Finding the strain along [0001] under uniaxial stress that gives Al5GaN6 (P3m1) a wanted effective hole mass

The aim is to find the strain along [0001] under uniaxial stress at which Al5GaN6 (P3m1) has an effective hole mass of 0.756 mₑ, to within 0.008 mₑ. Runs are made with LDA in CP2K 2026.2. Structural relaxation was done first, with PBEsol, and the calculations here were run on the resulting structures. The calculations are limited to -1.2, 0, +1.2 and +2.4 %, and no other settings are possible.

Run 1 is at -1.2 %. It gives 0.872 mₑ. Next run: 0 %, which gives 0.755 mₑ. It was chosen because the first run used a setting at one end of the range and gave too high a value, so all remaining candidates lie on one side. With this, the target 0.756 mₑ is met within the tolerance. The search is complete.